This search varies the pressure for ZnHgS2 (P3m1). The target is a volume per atom of 22.317 Å³, give or take 0.050 Å³. The calculations use PET-OMat-S in UPET. We can run at 0, 1, 2 and 3 GPa. No other settings are possible.

A run at 1 GPa comes first. It gives 23.030 Å³. The current value is too high. The next setting follows from physics, because pressure lowers the volume per atom. We choose 3 GPa. It yields 22.331 Å³. The result lies within the tolerance. No further runs are needed.